Among 12 crystals that contain tin, the workflow seeks one with a band gap within 0.1 eV of 1.7 eV, calculating the band gap with r2SCAN+rVV10 in the unnamed plane-wave code for one candidate at a time. The mean atomic mass of each candidate is already known:

```
candidate,structure,mean atomic mass (u)
CsSnI3,cubic perovskite,126.46
SrSnO3,Pm-3m,50.87
SnS,Cmcm,75.38
SnO,P4/nmm,67.35
SnSe,GeS type,98.84
SnO2,Pa-3,50.24
SnSe2,2H-MoS2 type,92.22
SnO2,P6_3mc,50.24
SnS2,CdI2 type,60.94
CsSnBr3,Pm-3m,98.27
CsSnI3,P4/mbm,126.46
SnTe,rock salt,123.16
```

In earlier results on crystals that contain tin, mean atomic masses and band gaps mostly move in opposite directions, a higher mean atomic mass going with a smaller band gap. The search relies on this. First, CsSnI3 (P4/mbm) is calculated. Its band gap is 0.5 eV. Next, with a lower mean atomic mass: SnSe2 (92.22 u), giving 0.0 eV. For SnSe2, the result moved the wrong way despite its mean atomic mass, so the rule of thumb is not exact. The search goes on. To raise the result, SnO2 (Pa-3) is tried, with a lower mean atomic mass of 50.24 u. It gives 1.6 eV. This crystal is the one sought, and the search ends.